The study searches 11 crystals that contain arsenic for one with an elastic constant C11 of 101.52 GPa, within 3.00 GPa. We compute the elastic constant C11 for one candidate after another, using PET-OMat-S in UPET.

Earlier calculations give the volume per atom of each candidate, as the table lists.

| candidate | structure | volume per atom (Å³) |
|---|---|---|
| Sn3As4 | P6_3/m | 33.3 |
| ZnGeAs2 | I-42d | 23.6 |
| In2AgAsSe2 | I-4m2 | 29.2 |
| NaAsSe2 | R-3m | 23.7 |
| CoRhAs | P-62m | 14.0 |
| LiFeAsO4 | I-4 | 13.9 |
| Cs3SbAsBr9 | P3m1 | 39.5 |
| Sr4As3 | I-43d | 30.8 |
| Ce2AlCo2As | P4mm | 19.7 |
| Ga4In2As3P3 | P3m1 | 24.2 |
| AlGaBAs3 | P3m1 | 20.4 |

Earlier work on crystals that contain arsenic shows the elastic constant C11 mostly falling as the volume per atom rises, so candidates with a larger volume per atom are expected to have a lower elastic constant C11.

Our first calculation, on Cs3SbAsBr9, returns 14.60 GPa. Too low. The next candidate, Ce2AlCo2As, has a smaller volume per atom (19.7 Å³) and yields 103.44 GPa. This crystal meets 101.52 GPa, and the search concludes.